Calculations with PBEsol in VASP 6.6.1 are used to search 15 point defects in crystals that contain yttrium. The target is a defect formation energy of -3.8 eV, with a tolerance of 0.5 eV. One candidate is calculated at a time. We begin with known results. Earlier calculations provide the outward shift of the neighbours of each candidate, as listed below.

| candidate | crystal structure | defect | mean outward shift of neighbours (Å) |
|---|---|---|---|
| YSc2In2N5 | R3m | Sc-on-In antisite (site 1 of 2), cell of 30 atoms | 0.0 |
| YMg | P-6m2 | Y vacancy (next to 3 Mg and 9 Y), cell of 23 atoms | 0.0 |
| LiYAgP2 | Pmmm | Y-on-Li antisite, cell of 30 atoms | 0.1 |
| LaYO3 | P2/m | La vacancy, cell of 29 atoms | 0.4 |
| YZnCuP2 | P3m1 | Cu vacancy, cell of 29 atoms | 0.0 |
| YTaSi2O8 | I-4 | O vacancy (site 2 of 2), cell of 23 atoms | -0.2 |
| YSc2InN4 | P2/m | Y vacancy, cell of 31 atoms | 0.1 |
| La2LuYO6 | P3m1 | Lu-on-La antisite (site 1 of 2), cell of 30 atoms | -0.2 |
| Y2GaN3 | P3m1 | Y vacancy (site 1 of 4), cell of 35 atoms | 0.4 |
| YSc3AlInAs6 | Pmm2 | As vacancy (site 5 of 6), cell of 23 atoms | 0.1 |
| Y2O3 | P-3m1 | O vacancy (4-fold site), cell of 29 atoms | 0.0 |
| La4Y2O9 | C2/m | Y vacancy, cell of 29 atoms | 0.4 |
| Y2CoRu3 | R-3m | Ru-on-Co antisite, cell of 24 atoms | 0.0 |
| NaYS2 | R-3m | Y vacancy, cell of 27 atoms | 0.1 |
| Ca2Y2As2C | P-6m2 | C vacancy, cell of 27 atoms | 0.1 |

Among point defects in crystals that contain yttrium, a larger outward shift of the neighbours mostly goes with a higher defect formation energy. We use this to guide the search.

The first candidate is the Y vacancy in Y2GaN3. Its defect formation energy comes out as 9.9 eV. This is too high. The next candidate should have a smaller outward shift of the neighbours. We take the Sc-on-In antisite in YSc2In2N5, with an outward shift of the neighbours of 0.0 Å. It gives -4.1 eV. This crystal meets the requirement, and the search ends.